Question: at which biaxial strain in its plane does the electron affinity of GeS2 (single layer) reach 4.21 eV, within 0.02 eV? Answered by calculations with PBE in GPAW. Runs can be made only at -0.8, 0, +0.8 and +1.6 %.

First run, at 0 %: 4.33 eV. The result exceeds the target. To find the direction, a second run is made at +0.8 %, giving 4.44 eV. A straight line through the last two runs reaches the target at about -0.87 %. The nearest available setting is -0.8 %, which gives 4.21 eV. The result lies within the tolerance around the target 4.21 eV. The search stops after three runs.